Finding the pressure that gives SiO2 (rutile) a target Poisson's ratio

We want the Poisson's ratio of SiO2 (rutile) to come to 0.2179, give or take 0.0020, and we look for the pressure that does this. Each run is a PBEsol calculation in VASP. Our choice is restricted to 0, 4, 8 and 16 GPa, because these are the only settings at which a run can be done.

We begin with 0 GPa, which gives 0.2100. With the first run at one end of the range giving too low a value, the search can only continue toward the other end. The next step is 4 GPa, which yields 0.2193.

This matches the target of 0.2179 within the tolerance, so the search stops after two runs. To hit 0.2179 exactly, interpolation between the runs suggests about 3.40 GPa.